The task is to find, among 11 crystals that contain titanium, a crystal whose density is 8.5 g/cm³, with a tolerance of 0.1 g/cm³. Each candidate is calculated in turn using PBEsol in VASP 6.6.1. The candidates, with their known mean atomic mass, are listed in the following table.

\begin{tabular}{lr}
\hline
candidate & mean atomic mass (u) \\
\hline
Ti2AlNiCu12 (Fmm2) & 59.00 \\
Ti2AlGa (P4/mmm) & 48.11 \\
Sc3TiAl2O9 (P4/mmm) & 25.38 \\
TiFeBi2O6 (R-3) & 61.77 \\
SrTiGaIr (F-43m) & 99.36 \\
Ti3Mo2N5 (R-3m) & 40.55 \\
TiN (WC type) & 30.94 \\
HfTiCr2N4 (P2/m) & 48.30 \\
TiVGe2 (Cmmm) & 61.02 \\
TiTaSiGe (Pmm2) & 82.38 \\
Ti5Ni2PdSi8 (Pm) & 42.99 \\
\hline
\end{tabular}

Among crystals that contain titanium, a higher mean atomic mass has mostly gone together with a higher density in earlier results, and this is used to choose among the candidates. First, Ti2AlGa is calculated, giving 5.2 g/cm³. As the result lies below the target, the next choice is TiTaSiGe, with a higher mean atomic mass of 82.38 u. It gives 8.8 g/cm³. The result is above the target. We therefore move to a lower mean atomic mass and take TiFeBi2O6 (61.77 u), which gives 8.5 g/cm³. This is the crystal that was sought, so the search stops after three runs.